# Search over pressure for a target volume per atom in CsPbI2Br (P4/mmm)

The question for this part of the work was at what pressure the volume per atom of CsPbI2Br (P4/mmm) comes to 39.591 Å³, within 0.300 Å³. We answered it with PBEsol calculations in Quantum ESPRESSO 7.5. The set of settings we were able to run comprises 0, 1, 2 and 4 GPa and nothing else.

Our starting point was 0 GPa, where the calculation gave 45.980 Å³. The value obtained so far was too high, and since pressure lowers the volume per atom, the search moved to 1 GPa, which gave 43.858 Å³. The direction was right but the step was too small, so the following run went further, to 2 GPa, where we found 42.165 Å³. Drawing a straight line through the two most recent results puts the target near 3.5 GPa. We therefore chose 4 GPa, which is as close as the settings allow, and found 39.579 Å³. This lies within the tolerance, so the search ended here after four runs.